Search over pressure for AlGa3B2N6 (Cm). Goal: minimum direct gap 2.904 eV ± 0.010 eV. Each run uses PBEsol in Quantum ESPRESSO 7.5. The available settings are limited to 0, 4, 8 and 12 GPa.

Run 1 at 0 GPa yields 2.868 eV.

The first run used the setting at one end of the range, and its value came out too low. That leaves only the settings on one side, so 4 GPa is tried next. It gives 2.933 eV.

The search ends without a match. Settings 0 GPa and 4 GPa are adjacent and bracket the target of 2.904 eV. Neither result is within tolerance. Closest: 4 GPa, with 2.933 eV. A straight line between them gives about 2.2 GPa.